Finding a crystal with a target minimum direct gap among crystals of space group Imm2

Using VASP 6.6.1 with G0W0@r2SCAN, we calculate the minimum direct gap of 10 crystals of space group Imm2 one by one until one comes to 5.0 eV, within 0.1 eV. The crystal structures had been relaxed with r2SCAN before these calculations.

The known mean atomic mass of all candidates is listed in the following table.

```
candidate   mean atomic mass (u)
AlGa2N3                     34.7
AlB2N3                      15.1
Al3Ga2As4P                  55.1
GaIn4As2P3                  77.2
Al2Ga3As5                   63.8
GaIn4Sb2P3                  86.5
AlIn2N3                     49.8
Al2Ga3P5                    41.8
Al2Ga3Sb5                   87.2
Al2Ga3N5                    33.3
```

For crystals of space group Imm2, earlier results link a higher mean atomic mass to a smaller minimum direct gap in most cases. Candidates are picked with this in mind.

The first result, for Al2Ga3P5, is 2.4 eV. The value is short of the target, so we pick AlB2N3, whose mean atomic mass is lower at 15.1 u. The calculation gives 5.0 eV. With this, the crystal that was looked for is found.